The aim is to find the share of B replaced by Al at which BN (single layer) has an electron affinity of 1.61 eV to within 0.05 eV, using LDA in GPAW 26.7.0. The settings open to us are limited to 0, 25, 50, 75 and 100 %.

Starting at 0 %, we obtain 1.47 eV. The opening run used the end setting and fell short. Only one side of the range is left to try, so the next run uses 25 %, giving 1.70 eV. The search ends without a match. The results for 0 % and 25 %, which are neighbours, bracket 1.61 eV, yet both fall outside the tolerance. 25 % comes closest with 1.70 eV. Linear interpolation puts the target at about 15 %.